## Screening crystals that contain selenium by band gap

Task: find, among 10 crystals that contain selenium, a crystal whose band gap is 0.599 eV (tolerance 0.050 eV). Method: PBE+D3, program: SIESTA, one candidate per run. The geometries come from an earlier relaxation with r2SCAN+D3(BJ).

The table below gives the known mean atomic mass of each candidate.

```json
[
  {"candidate": "LiH3Se3C", "structure": "Pna2_1", "mean atomic mass (u)": 32.36},
  {"candidate": "Ga8Se5S3", "structure": "P3m1", "mean atomic mass (u)": 65.55},
  {"candidate": "Ga2TeSe", "structure": "P6_3mc", "mean atomic mass (u)": 86.50},
  {"candidate": "Rb2SeBr3Cl3", "structure": "R-3m", "mean atomic mass (u)": 66.22},
  {"candidate": "Al8Se5S3", "structure": "P3m1", "mean atomic mass (u)": 44.18},
  {"candidate": "In8Se5S3", "structure": "P3m1", "mean atomic mass (u)": 88.10},
  {"candidate": "RbKSeBr3Cl3", "structure": "R3m", "mean atomic mass (u)": 61.07},
  {"candidate": "RbK3Se2Br6Cl6", "structure": "R3m", "mean atomic mass (u)": 58.49},
  {"candidate": "Ga2SeS", "structure": "P3m1", "mean atomic mass (u)": 62.62},
  {"candidate": "K2SeBr3Cl3", "structure": "R-3m", "mean atomic mass (u)": 55.91}
]
```

The choice is guided by earlier results for crystals that contain selenium: in these, a higher mean atomic mass mostly comes with a smaller band gap.

The search begins with Ga2SeS, which gives 1.368 eV. The value is above the target. The next candidate, Ga2TeSe, has a higher mean atomic mass of 86.50 u and yields 0.601 eV. This crystal meets the target 0.599 eV within the tolerance, so it is the one sought. The search ends after two runs.